Finding the biaxial strain in the (001) plane that gives HfSn3S8 (P2/m) a specified band gap

At which biaxial strain in the (001) plane does the band gap of HfSn3S8 (P2/m) come to 0.90 eV, within 0.01 eV? Calculations with HSE06@PBE, carried out in GPAW, are used to answer this. Before these calculations, the structures were relaxed with PBE+D3(BJ). Only the settings -0.5, 0, +0.5 and +1 % are available for the runs.

The search begins at 0 %, where the result is 0.94 eV. This exceeds the target. To learn which way to go, a second run is made at +0.5 %, which gives 0.90 eV. This is within the tolerance, and the search ends here.